For Sb2S3 (single layer), we search for the strain along a shortest lattice vector under uniaxial stress that gives a band gap of 0.36 eV within 0.02 eV, calculating each setting with PBE in VASP. Keep in mind that calculations are available only at 0, +1.2, +2.4 and +4.8 %, so the answer has to be one of these settings.

At 0 %, the first calculation yields 0.70 eV.

Result of the first run, at an extreme setting: too high. Settings on one side are therefore excluded, and +2.4 % is run next. It gives 0.57 eV.

Not far enough yet. A run further along, at +4.8 %, yields 0.37 eV.

That is within the tolerance, which ends the search after three runs.